Finding the biaxial strain in its plane that gives WMoSe4 (single layer) a chosen minimum direct gap

At which biaxial strain in its plane does the minimum direct gap of WMoSe4 (single layer) reach 1.506 eV, within 0.004 eV? Calculations with PBE in GPAW answer this. The choice is limited to -1.6, -0.8, 0, +0.8 and +1.6 %, since runs are possible only there.

The search starts at 0 %, which gives 1.460 eV.

Too low, but a single run gives no direction. A second run at -1.6 % gives 1.513 eV.

The target lies between the results at -1.6 % and 0 %, so the next run is at -0.8 %, between them. It gives 1.504 eV.

This is within the tolerance, so the search ends after three runs.

By interpolation, the value 1.506 eV itself lies at about -0.978 %.

The complete set of runs, in chronological order, is given in the table.

```json
[
  {"strain (%)": 0, "minimum direct gap (eV)": 1.460},
  {"strain (%)": -1.6, "minimum direct gap (eV)": 1.513},
  {"strain (%)": -0.8, "minimum direct gap (eV)": 1.504}
]
```